# MgSe (zinc blende): the biaxial strain in the (001) plane that gives a chosen mean nearest-neighbour distance

This section asks which biaxial strain in the (001) plane gives MgSe (zinc blende) a mean nearest-neighbour distance of 2.5662 Å, within 0.0010 Å, and answers it with PBEsol calculations in VASP 6.6.1. Calculations can be done at -3, -1.5, 0, +1.5 and +3 % and at no other setting.

The first value, obtained at −3 %, is 2.5551 Å. It is known that stretching a crystal usually moves its atoms apart. With the current value too low, the search continues at 0 %, which yields 2.5703 Å.

A straight line through the last two runs reaches the target at about −0.8 %. The nearest setting available is −1.5 %, which gives 2.5629 Å. The neighbouring settings −1.5 % and 0 % give results on either side of 2.5662 Å, but neither lies within the tolerance. The closer of the two is −1.5 %, with 2.5629 Å. A straight line between the two results reaches 2.5662 Å at about −0.8 %.

The runs discussed so far appear in the table below, in chronological order.

| strain (%) | mean nearest-neighbour distance (Å) |
|---|---|
| −3 | 2.5551 |
| 0 | 2.5703 |
| −1.5 | 2.5629 |